Find which of 10 crystals that contain tellurium has a mean nearest-neighbour distance within 0.020 Å of 2.585 Å. Each candidate is calculated in turn, using PET-MAD-S 1.6 in UPET. The table gives the known mean atomic mass of each candidate.

| candidate | structure | mean atomic mass (u) |
|---|---|---|
| Pb2TeS | P3m1 | 144 |
| Ga2GeTe4 | R-3m | 103 |
| PtTeS | F-43m | 118 |
| GaInTeS2 | Cc | 75 |
| Sn4Pb2Te3Se3 | P2/m | 126 |
| AlAgTe2 | Pm | 98 |
| Cd3TeSe2 | P3m1 | 104 |
| Ag2Te | P2_1/c | 114 |
| Hf4TeSe2S5 | Cm | 97 |
| CsLaTe2 | R-3m | 132 |

For crystals that contain tellurium, earlier results show the mean nearest-neighbour distance is mostly larger where the mean atomic mass is higher. That points the way.

The first candidate is Ag2Te. Its mean nearest-neighbour distance comes out at 2.873 Å.

The value is too high. Moving to a lower mean atomic mass, Hf4TeSe2S5 (97 u) gives 2.595 Å.

The result agrees with the target of 2.585 Å within the tolerance, so this is the crystal sought.